## Matching a target density of states at the Fermi level within a set of crystals that contain nickel

Sequential PBEsol calculations in SIESTA are used to identify, among 12 crystals that contain nickel, a crystal with a density of states at the Fermi level of 0.91 states/eV per atom within 0.04 states/eV per atom. The candidates and their known mean atomic mass:

| candidate | structure | mean atomic mass (u) |
|---|---|---|
| MgInNi2 | Heusler | 64.13 |
| Fe3NiO | Pm-3m | 48.45 |
| Fe3NiP | Pm-3m | 51.44 |
| HfNi2 | cubic Laves | 98.63 |
| Fe3NiC | Pm-3m | 47.65 |
| GaNi2Cu2Ag3 | Pmmm | 79.73 |
| TiTaAl4Ni2 | Pmm2 | 56.77 |
| Co3Ni3Mo2 | Pmmm | 68.10 |
| NiCu | R-3m | 61.12 |
| Ni2AsP | C2/m | 55.82 |
| FeNi3 | Cu3Au type | 57.98 |
| NiPtSiGe | Pmn2_1 | 88.62 |

The selection is guided by earlier results for crystals that contain nickel: in these, the density of states at the Fermi level mostly falls as the mean atomic mass rises.

The first calculation, for Ni2AsP, yields 0.44 states/eV per atom.

The last value lies below the target. Moving to a lower mean atomic mass, Fe3NiO (48.45 u) is calculated, and 0.90 states/eV per atom is obtained.

With this result, the crystal matching the target of 0.91 states/eV per atom is found.